Using r2SCAN in GPAW, we seek the pressure for which the density of BaSi (Cmcm) comes to 4.373 g/cm³, allowing a tolerance of 0.009 g/cm³. Because the runs could be performed only at 0, 0.5, 1 and 1.5 GPa, the search for the wanted value is restricted to these settings.

The first run, at 1.5 GPa, gives 4.480 g/cm³. The value so far was too high. Because pressure raises the density, the next run used 1 GPa, which gave 4.424 g/cm³.

The straight line through the two latest points crosses the target at about 0.54 GPa, and the nearest available setting, 0.5 GPa, yields 4.367 g/cm³. The result falls within the tolerance, which ends the search after three runs.